TiWGe (P-62m): adjusting pressure to reach a given density

This entry determines, by PBE calculations in VASP, the pressure at which TiWGe (P-62m) attains a density of 10.750 g/cm³ within 0.030 g/cm³. Calculations can be done at 0, 3, 6 and 12 GPa and at no other settings.

At 0 GPa the result is 10.581 g/cm³. I next try 6 GPa, because the current value is too low and pressure raises the density. The run gives 10.909 g/cm³. The linear estimate through the last two points is 3.1 GPa. Taking the nearest available setting, 3 GPa, I obtain 10.749 g/cm³. This meets the target of 10.750 g/cm³ within the tolerance, so no further run is needed.

I list all runs described above in the order in which I made them.

```
pressure (GPa)  density (g/cm³)
0                        10.581
6                        10.909
3                        10.749
```